The aim of this search is the biaxial strain in its plane that brings the minimum direct gap of MoS2 (single layer) to 1.320 eV within 0.020 eV. All runs use revPBE in FLEUR. I did not relax the structures in this step. They come from an earlier relaxation with PBE. I have set up calculations at 0, +1.2, +2.4 and +3.6 % only. Settings between these values are not possible.

My first calculation was at 0 %. The result is 1.675 eV.

Since the first value, taken at one end of the available settings, was too high, the remaining candidates all lie on a single side. Next comes +1.2 %, and it gives 1.548 eV.

A straight line through the last two runs reaches the target at about +3.4 %. The nearest available setting is +3.6 %, which gives 1.326 eV.

With that, the target of 1.320 eV is met within the tolerance, after three runs in total.